Sequential PBE calculations in VASP are used to identify, among 15 crystals of space group Pmm2, a crystal with an effective electron mass of 0.948 mₑ within 0.040 mₑ.

The band gap of the candidates, known from previous calculations, is listed below.

```
candidate    band gap (eV)
BaZr2PbO6            3.322
Al5GaAsP5            1.448
Hf2SiSnO8            3.407
Ba2HfTiO6            2.395
Al3InSb2As2          0.396
BaSrHfPbO6           1.393
Ca2TaBiO6            1.723
RbLuTeSe             1.655
KLaZr2O6             3.292
Zn2Cd2TeSe3          0.380
Mg2CdHgTe3S          0.703
Mg3Zn2Cd3O8          0.827
Ta3NbO10             1.792
MgZn2HgSe4           0.645
CdPbTeSe             0.492
```

For crystals of space group Pmm2, a larger effective electron mass is mostly found together with a larger band gap, according to earlier results. Candidates are chosen accordingly. For Al3InSb2As2, the first candidate, the calculated effective electron mass is 0.060 mₑ. The value falls short of the target. Ta3NbO10, whose band gap is larger at 1.792 eV, is calculated next. It gives 0.587 mₑ. A linear estimate in band gap gives about 2.748 eV. The best match left is Ba2HfTiO6 (2.395 eV), with 0.833 mₑ. The last value lies below the target. Moving to a larger band gap, KLaZr2O6 (3.292 eV) is calculated, and 0.824 mₑ is obtained. For KLaZr2O6, the deviation from the target increased against expectation. Band gap alone does not determine the outcome. To raise the result, a candidate with a larger band gap was selected, namely Hf2SiSnO8 (3.407 eV). It gave 0.953 mₑ. As this result lies within tolerance of the target value, this crystal is the one sought.